Search over biaxial strain in the (0001) plane for a given mean nearest-neighbour distance of TiNbAlC (P-3m1)

For TiNbAlC (P-3m1), the mean nearest-neighbour distance depends on the biaxial strain in the (0001) plane. Runs with PBEsol in VASP find the biaxial strain in the (0001) plane that gives 2.308 Å, within 0.001 Å. Only the settings -0.75, 0, +0.75 and +1.5 % can be computed.

First run at 0 %. Result: 2.313 Å. Result so far: too high. From physics, stretching a crystal usually moves its atoms apart. The search therefore continues with -0.75 %, which gives 2.308 Å. This lies within the tolerance. The search is complete after two runs.